Which of 16 crystals of space group R-3m that contain tellurium has a formation energy of −0.4664 eV/atom, within 0.0500 eV/atom? The formation energy is calculated for one candidate at a time with r2SCAN in VASP.

Earlier calculations give the mean nearest-neighbour distance of each candidate:

| candidate | mean nearest-neighbour distance (Å) |
|---|---|
| Ga2TeS | 2.7359 |
| Ge4TeS3 | 2.7471 |
| SnPb4Te5 | 3.2445 |
| MgZnTe2 | 2.9048 |
| Sn2Te3Se | 2.8741 |
| GeSb2Te4 | 3.0042 |
| Ge5Te3Se2 | 2.9030 |
| SnPb4Te3S2 | 3.1156 |
| Sr2TeSe | 3.2150 |
| TiSn3Te8 | 2.8723 |
| LaTlTe2 | 3.3119 |
| Sn4TeS3 | 2.9476 |
| RbTe2Se6 | 2.7159 |
| SnSb2Te2Se2 | 2.9703 |
| Pb2TeS | 3.0759 |
| Sn5Te3Se2 | 3.1000 |

Within crystals of space group R-3m that contain tellurium, earlier results link a larger mean nearest-neighbour distance to a lower formation energy in most cases. This points the search to the next candidate.

1. We begin with Sn5Te3Se2. Its formation energy comes out as −0.3146 eV/atom.
2. To lower the result, we choose Sr2TeSe, whose mean nearest-neighbour distance of 3.2150 Å is larger. The calculation gives −2.1920 eV/atom.
3. The last two results, joined by a straight line, reach the target at a mean nearest-neighbour distance of about 3.1093 Å. Next comes SnPb4Te3S2, the closest left at 3.1156 Å, which gives −0.4906 eV/atom.

This crystal is therefore the one sought, and the search ends after three runs.